### Choosing the biaxial strain in its plane for a set minimum direct gap in WMoSe4 (single layer)

The question is which biaxial strain in its plane brings the minimum direct gap of WMoSe4 (single layer) to 1.09 eV within 0.01 eV. It is answered by runs with PBE+SOC in GPAW. The structures were not relaxed with the method used here. They were relaxed with r2SCAN first. Results can be obtained at 0, +1, +2 and +3 % only.

The search starts at 0 %. The result is 1.26 eV. At the extreme setting of the first run, the value is too high. This leaves settings on one side only. The search moves to +2 %. It gives 1.08 eV.

This meets the target of 1.09 eV. The search took two runs. For exactly 1.09 eV, interpolation between the runs gives about +1.89 %.